The goal is to find, among 12 crystals that contain aluminium, a crystal whose volume per atom is 10.10 Å³ to within 0.70 Å³. The volume per atom was computed with MS2 in GPAW, candidate by candidate. Here are the candidates with their known mean atomic mass:

```
candidate          mean atomic mass (u)
GaAlP2 (P-4m2)                     39.7
AlIr (CsCl type)                  109.6
AlInAs2 (P-4m2)                    72.9
Al2InSb2As (P3m1)                  81.2
Al5GaAs6 (P31m)                    54.5
Al2GaP3 (I-4m2)                    36.1
AlGa2P3 (I-4m2)                    43.2
AlCo (CsCl type)                   43.0
ScAlGaN3 (I4mm)                    30.6
AlSb (wurtzite)                    74.4
Al2GaInAs3P (Pm)                   61.8
AlInP2 (R3m)                       50.9
```

Earlier results for crystals that contain aluminium show that a higher mean atomic mass mostly goes with a larger volume per atom, so that's a useful guide for picking the next candidate. The first calculation is for Al2GaInAs3P. It gives 23.48 Å³. That's above the target. Next is ScAlGaN3, whose mean atomic mass is lower at 30.6 u, and it gives 9.85 Å³. It's within the tolerance, so this is the one. Total: two runs.